Matching a target effective hole mass within crystals that contain tantalum

The question is which of 13 crystals that contain tantalum has an effective hole mass of 1.43 mₑ, within 0.07 mₑ. The effective hole mass is calculated with r2SCAN in GPAW, one candidate at a time. The following table gives, for each candidate, the minimum direct gap obtained in earlier calculations.

```json
[
  {"candidate": "TaNbAl2O8 (Cm)", "minimum direct gap (eV)": 4.3},
  {"candidate": "TaTl3O4 (I-43m)", "minimum direct gap (eV)": 3.1},
  {"candidate": "Sr2TaInO6 (Fm-3m)", "minimum direct gap (eV)": 4.9},
  {"candidate": "TaSn2BiO6 (R-3)", "minimum direct gap (eV)": 2.5},
  {"candidate": "Ta3NbN4 (C2)", "minimum direct gap (eV)": 0.9},
  {"candidate": "TaNbAl2O8 (Pnc2)", "minimum direct gap (eV)": 3.5},
  {"candidate": "Y2TaNbO8 (P2)", "minimum direct gap (eV)": 4.3},
  {"candidate": "La2TaNbO8 (P2)", "minimum direct gap (eV)": 4.2},
  {"candidate": "SrLi2Ta2O7 (I4/mmm)", "minimum direct gap (eV)": 3.2},
  {"candidate": "YTaNi2Sn2 (R3m)", "minimum direct gap (eV)": 1.0},
  {"candidate": "Ta3NbO10 (Pmm2)", "minimum direct gap (eV)": 2.9},
  {"candidate": "YTaO4 (Cmmm)", "minimum direct gap (eV)": 3.3},
  {"candidate": "LuTa2AlO8 (P2)", "minimum direct gap (eV)": 4.4}
]
```

The choice is guided by earlier results for crystals that contain tantalum, in which the minimum direct gap and the effective hole mass mostly rise together.

1. The calculation for Ta3NbN4, the first candidate, yields an effective hole mass of 0.19 mₑ.
2. To bring the result up, a crystal with a larger minimum direct gap is needed, and TaTl3O4, with a minimum direct gap of 3.1 eV, gives 1.43 mₑ.

This result lies within the tolerance, and the crystal is the one sought.